# Finding the pressure that gives ZrGeO4 (P-4m2) a desired mean nearest-neighbour distance

We next determine the pressure that gives ZrGeO4 (P-4m2) a mean nearest-neighbour distance of 1.9569 Å, within 0.0007 Å, through a series of MACE-MPA-0 calculations in MACE. Runs are available at 0, 3, 6 and 12 GPa and at no other settings.

At 0 GPa, the starting point, the result is 1.9605 Å. The value so far is too high. Since pressure usually brings the atoms closer together, the next run moved to 3 GPa, which gave 1.9569 Å. That result lies within the tolerance, and no further runs were needed. The search took two runs in total.